Searching crystals that contain niobium for a target density of states near the Fermi level

This search covers 10 crystals that contain niobium. The goal is a density of states near the Fermi level of 0.8 states/eV per atom, within 0.1 states/eV per atom. Each candidate is calculated in turn with PBE in Quantum ESPRESSO. The table below lists the mean nearest-neighbour distance of each candidate. These values come from earlier calculations.

```json
[
  {"candidate": "ZrNb2N3 (Immm)", "mean nearest-neighbour distance (Å)": 2.211},
  {"candidate": "Ta2Nb3CN4 (P3m1)", "mean nearest-neighbour distance (Å)": 2.227},
  {"candidate": "TaNbCN (P4/mmm)", "mean nearest-neighbour distance (Å)": 2.221},
  {"candidate": "SrNb2PbO6 (P4/mmm)", "mean nearest-neighbour distance (Å)": 2.198},
  {"candidate": "NbV2Si6 (C222)", "mean nearest-neighbour distance (Å)": 2.505},
  {"candidate": "TiNbN2 (P-6m2)", "mean nearest-neighbour distance (Å)": 2.165},
  {"candidate": "NbW3 (Cu3Au type)", "mean nearest-neighbour distance (Å)": 2.884},
  {"candidate": "TaNbIrRu5 (Pmm2)", "mean nearest-neighbour distance (Å)": 2.749},
  {"candidate": "TaNb4 (Fmmm)", "mean nearest-neighbour distance (Å)": 2.863},
  {"candidate": "TiNbRuMo (F-43m)", "mean nearest-neighbour distance (Å)": 2.734}
]
```

The choice of candidate relies on earlier results for crystals that contain niobium. In those results, the density of states near the Fermi level is mostly higher where the mean nearest-neighbour distance is larger.

Candidate one is NbV2Si6. Its calculated density of states near the Fermi level is 0.5 states/eV per atom. The result is below the target. The next candidate should have a larger mean nearest-neighbour distance. That is TiNbRuMo, at 2.734 Å, which gives 0.8 states/eV per atom. This crystal meets the target. No further candidates were checked.